Which of 10 crystals of the Cu3Au type that contain palladium has a minimum optical phonon frequency of 78.9 cm⁻¹, within 2.0 cm⁻¹? To answer this, we calculate the minimum optical phonon frequency of one candidate after another with MACE-MPA-0 in MACE 0.3.16. For each candidate, the mean nearest-neighbour distance has already been calculated. The table gives these values.

| candidate | mean nearest-neighbour distance (Å) |
|---|---|
| TiPd3 | 2.776 |
| Pd3Sn | 2.869 |
| Pd3Ru | 2.762 |
| MgPd3 | 2.821 |
| PdMo3 | 2.806 |
| LaPd3 | 3.006 |
| ScPd3 | 2.852 |
| AuPd3 | 2.832 |
| Ni3Pd | 2.579 |
| Co3Pd | 2.581 |

Since earlier results for crystals of the Cu3Au type that contain palladium show that a larger mean nearest-neighbour distance mostly accompanies a lower minimum optical phonon frequency, we let the mean nearest-neighbour distance guide the choice. The search starts at PdMo3, whose calculated minimum optical phonon frequency is 129.7 cm⁻¹. The result exceeds the target. We therefore turn to LaPd3, whose mean nearest-neighbour distance is larger at 3.006 Å, and obtain 78.4 cm⁻¹. This crystal is therefore the one sought, and the search ends here.